**Step by step: matching a target minimum direct gap among crystals that contain lanthanum**

The task is to pick, from 10 crystals that contain lanthanum, a crystal whose minimum direct gap is 3.1 eV, give or take 0.1 eV. Each candidate is calculated in turn with r2SCAN, using the unnamed plane-wave code. Here are the candidates together with their formation energies, taken from earlier calculations.

| candidate | formation energy (eV/atom) |
|---|---|
| LaYO3 (C2/m) | −3.736 |
| LaLuO3 (R-3c) | −3.745 |
| LaSiO (R-3m) | −2.294 |
| LaOF (R-3m) | −4.160 |
| LaYV2O8 (I-4) | −3.261 |
| LaGa2Ag3O6 (C2/m) | −1.648 |
| La2TiZnO6 (Fm-3m) | −3.185 |
| LaTaO4 (P-4m2) | −3.154 |
| LaTaO4 (C2/c) | −3.517 |
| LaSc2S4Cl (P4/mmm) | −2.219 |

Earlier calculations on crystals that contain lanthanum show a trend that guides our choice: crystals of this kind with a higher formation energy mostly have a smaller minimum direct gap. Our first choice is LaYO3, and the calculation gives 4.4 eV. The result is above the target. Moving to a higher formation energy leads to LaTaO4 (P-4m2), whose formation energy is −3.154 eV/atom. The calculation gives 3.1 eV. Because this result is within the tolerance, this crystal is the one we were looking for.